Target: a band gap of 2.036 eV for AlAgTe2 (I-42d), within 0.009 eV. The setting varied is biaxial strain in the (100) plane, and each run is carried out with HSEsol in VASP. Before these calculations, all structures had been relaxed with HSE06. No intermediate settings are available, as runs are limited to -3, -1.5, 0, +1.5 and +3 %.

Starting at +1.5 % gives a value of 1.929 eV. Since the value is too low and one run gives no sense of direction, -1.5 % is tried next. The result is 2.012 eV. A linear estimate from the last two results puts the target at roughly -2.4 %, so the next run is at -3 %. It gives 2.037 eV. That is within the tolerance of the target value, and no further runs are needed.